# Finding the biaxial strain in the (001) plane that gives Ta3Nb3Si4 (Amm2) a target in-plane stress

At what biaxial strain in the (001) plane does Ta3Nb3Si4 (Amm2) reach an in-plane stress of -2.84 GPa, to within 0.60 GPa? Calculations with PBE in GPAW 26.7.0 can settle this. The choice is limited to -1.6, -0.8, +0.8 and +1.6 %, so any answer has to be one of those.

At +0.8 % the result is 2.86 GPa. At this point the result is too high. The physics helps here: more stretching needs more tensile stress. So -1.6 % is the sensible next step, and it returns -6.26 GPa. A linear estimate from the last two runs says about -0.70 %. So the next run is at -0.8 %, the nearest available, giving -3.03 GPa. That meets the target within the tolerance, and the search ends here.